### Selecting from crystals of space group P3m1 by maximum zone-centre phonon frequency without LO shift

Using PET-OMAD-S in UPET, we calculate the maximum zone-centre phonon frequency without LO shift of 12 crystals of space group P3m1 one by one until a value of 317.80 cm⁻¹, within 20.00 cm⁻¹, is found. Earlier calculations provide the volume per atom for every candidate. These values are collected below.

```json
[
  {"candidate": "BSbN2", "volume per atom (Å³)": 10.62},
  {"candidate": "MgHgS2", "volume per atom (Å³)": 23.87},
  {"candidate": "Ga3InB2Sb6", "volume per atom (Å³)": 25.52},
  {"candidate": "Cd3Hg3SeS5", "volume per atom (Å³)": 25.58},
  {"candidate": "InAgSn", "volume per atom (Å³)": 22.62},
  {"candidate": "Hg2SeS", "volume per atom (Å³)": 27.03},
  {"candidate": "Ta2Nb2CN", "volume per atom (Å³)": 13.47},
  {"candidate": "Y3Sc2InN6", "volume per atom (Å³)": 12.93},
  {"candidate": "GaB2SbAs2", "volume per atom (Å³)": 17.95},
  {"candidate": "Si4Ge2SnC3", "volume per atom (Å³)": 15.23},
  {"candidate": "ZrSi4C5", "volume per atom (Å³)": 11.45},
  {"candidate": "Si5Sn", "volume per atom (Å³)": 22.15}
]
```

Earlier results for crystals of space group P3m1 show a tendency for the maximum zone-centre phonon frequency without LO shift to be lower when the volume per atom is larger. This is used to guide the selection.

A first calculation for Cd3Hg3SeS5 yields 289.43 cm⁻¹.

The result lies below the target. Moving to a smaller volume per atom, we calculate MgHgS2 (volume per atom 23.87 Å³) and find 327.01 cm⁻¹.

This crystal is therefore the one that was sought, and the search ends after two runs.